At which biaxial strain in its plane does the minimum direct gap of BiSbTe2Se (single layer) reach 0.910 eV, within 0.010 eV? We answer this with calculations using PBEsol in GPAW 26.7.0. Runs are available at 0, +1, +2 and +4 % and at no other settings.

A first calculation at 0 % yields 1.009 eV. The value from the first run, made at the end of the range, is too high. The remaining settings all lie on one side, so +1 % comes next. It yields 0.973 eV.

Drawing a straight line through the last two results, we expect the target near +2.8 %. We run at +2 %, the closest setting we can use, and get 0.940 eV. Since the last step helped but fell short, the next run is at +4 %, further along. It gives 0.868 eV. No setting reaches the target within the tolerance. The target of 0.910 eV lies between the results for the neighbouring settings +2 % and +4 %, but neither result is close enough. The closest is +2 %, with 0.940 eV. A straight line between the two results reaches the target at about +2.8 %.

For reference, here are all the runs from this section, in the order they were carried out.

```
strain (%)  minimum direct gap (eV)
0                             1.009
1                             0.973
2                             0.940
4                             0.868
```